We determine the strain along [001] under uniaxial stress at which the mean nearest-neighbour distance of ZnTe (zinc blende) reaches 2.6439 Å to within 0.0005 Å, using r2SCAN calculations performed with VASP 6.6.1. The set of settings at which runs were possible comprises -1.2, 0, +1.2 and +2.4 % and no others.

We begin at 0 %, which gives 2.6467 Å. The value obtained so far is too high. Since stretching a crystal usually moves its atoms apart, the next run used -1.2 %, which gave 2.6439 Å. This value lies within the tolerance, and the search therefore ends after two runs.